Here the pressure is varied until the density of Ta3VSe10 (Amm2) comes to 5.197 g/cm³, allowing 0.010 g/cm³ either way. Each run is an r2SCAN calculation in VASP. Of all the settings one might want, only 0, 0.5, 1 and 1.5 GPa can actually be computed.

Starting at 0 GPa, the calculation gives 5.117 g/cm³. So far the result is too low, and because pressure raises the density, the search moves to 1 GPa. That run gives 5.280 g/cm³. Fitting a straight line to the last two runs gives roughly 0.49 GPa. Taking the nearest available setting, 0.5 GPa, the result is 5.200 g/cm³. That falls within the tolerance around the target, which ends the search.

Here are all the runs described above, in the order they were made:

| pressure (GPa) | density (g/cm³) |
|---|---|
| 0 | 5.117 |
| 1 | 5.280 |
| 0.5 | 5.200 |